So, for LaBO3 (P2_1/m), we're looking for the strain along [001] under uniaxial stress where the volume per atom comes out at 12.963 Å³, within 0.010 Å³. Each run is a PBE calculation in VASP 6.6.1. The runs available to us cover -2, -1, 0, +1 and +2 %, and nothing in between.

First we try 0 %, which gives 13.109 Å³. We are too high at this point. The physics helps here: stretching a crystal usually gives it more volume. So we move to -2 %, and that gives 12.963 Å³. Close enough to 12.963 Å³, and the search ends after two runs.